Objective: identify which of 16 crystals that contain zirconium has a formation energy of −1.6844 eV/atom, within 0.1000 eV/atom. The formation energy is calculated with PBEsol in VASP, one candidate at a time.

For guidance, the already known mean atomic mass of the candidates is tabulated below.

```
candidate               mean atomic mass (u)
CaZrTi2O6 (Fm-3m)                         32
ZrPd6Si3Ge3 (P-6m2)                       79
Ba4Zr2HfTiO12 (I4/mmm)                    58
Zr2SiGeO8 (C2/m)                          34
SrZrO3 (P4mm)                             45
ZrHfTi2Si6Ge2 (C2)                        57
ZrHfN2 (R3m)                              74
Zr4TeO7 (Pmm2)                            50
ZrS (NiAs type)                           62
La2ZrZnO6 (R-3)                           53
Zr2GeO6 (I4/mmm)                          39
Sr2ZrTiSe6 (P4/mmm)                       79
ZrTiWSi6 (P2)                             55
SrCaZrSnO6 (P4/mmm)                       43
Zr2HfSiO8 (Pmm2)                          43
ZrTiGe (I4/mmm)                           71
```

Within crystals that contain zirconium, earlier results link a higher mean atomic mass to a higher formation energy in most cases. The selection relies on this.

Starting with SrCaZrSnO6, the calculated formation energy is −2.7769 eV/atom.

To raise the value, a crystal with a higher mean atomic mass is taken: Ba4Zr2HfTiO12, at 58 u. Its result is −3.3996 eV/atom.

The result for Ba4Zr2HfTiO12 moved away from the target, contrary to the rule of thumb. The mean atomic mass is therefore not the only factor. The search continues. Since the value falls short of the target, ZrPd6Si3Ge3 is chosen next for its higher mean atomic mass of 79 u. Result: −0.4564 eV/atom.

A straight line through the last two results places the target at a mean atomic mass of about 70 u. Of the remaining candidates, ZrTiGe is nearest, at 71 u, and gives −0.5348 eV/atom.

The result is above the target, so the next candidate has a lower mean atomic mass: ZrS, at 62 u. It gives −1.7391 eV/atom.

This is the crystal sought, and the search ends.